## Crystals that contain indium: selection by band gap

Among 10 crystals that contain indium, a crystal with a band gap of 1.450 eV ± 0.040 eV is sought. Candidates are calculated one by one with G0W0@r2SCAN in VASP 6.6.1. The crystal structures were relaxed beforehand with r2SCAN. The following table gives the mean atomic mass, known beforehand, for every candidate.

\begin{tabular}{lr}
\hline
candidate & mean atomic mass (u) \\
\hline
In3SbP2 (I-4m2) & 88 \\
Sc2AlInN4 (C2/m) & 36 \\
AlGa4In3As8 (Pm) & 78 \\
YSc2In2N5 (R-3m) & 48 \\
AlInAs2 (P3m1) & 73 \\
GaInAg2S4 (I-42m) & 66 \\
InP (P4\_2/mnm) & 73 \\
HfInAu (half-Heusler) & 163 \\
In3As2P (I-4m2) & 88 \\
TiInAu (half-Heusler) & 120 \\
\hline
\end{tabular}

Earlier results for crystals that contain indium show that those with a higher mean atomic mass mostly have a smaller band gap. This guides the choice of candidates.

The search begins with YSc2In2N5, for which the calculated band gap is 1.508 eV.

Above target, so the next choice is GaInAg2S4, with a higher mean atomic mass of 66 u. It yields 1.473 eV.

This is within the tolerance of the target, so this crystal is the one sought.